Which of 11 crystals that contain mercury has an effective electron mass of 0.148 mₑ, within 0.006 mₑ? We calculate the effective electron mass one candidate at a time with r2SCAN in the unnamed code. From earlier calculations, the candidates have the following values of band gap.

```
candidate,structure,band gap (eV)
ZnCd2Hg2S5,Cm,0.857
ZnCdHgTe3,Imm2,0.647
ZnHgSe2,Cm,0.403
Zn2HgTe3,P6_3mc,0.686
Mg2Cd2HgTe5,R3m,0.910
Cd3HgTe3S,R3m,0.734
Mg5Hg2Te6Se,Imm2,1.628
MgHgS2,Cm,1.486
BaHgSe2,R-3m,2.191
MgZn2Hg2Te5,I-4m2,0.733
Li2HgSiTe4,I-42m,1.156
```

Since earlier results for crystals that contain mercury mostly pair a larger band gap with a larger effective electron mass, we choose candidates accordingly.

The first candidate is ZnHgSe2, with an effective electron mass of 0.048 mₑ.

The result is below the target. Next is Mg2Cd2HgTe5, with a larger band gap of 0.910 eV, giving 0.098 mₑ.

Drawing a straight line through the latest two results gives a band gap of about 1.417 eV. We calculate MgHgS2 (1.486 eV) and obtain 0.198 mₑ.

A linear estimate from the last two points suggests a band gap near 1.198 eV. Of those left, Li2HgSiTe4, at 1.156 eV, comes closest and yields 0.151 mₑ.

With this result the crystal meets the target of 0.148 mₑ, and we stop after four runs.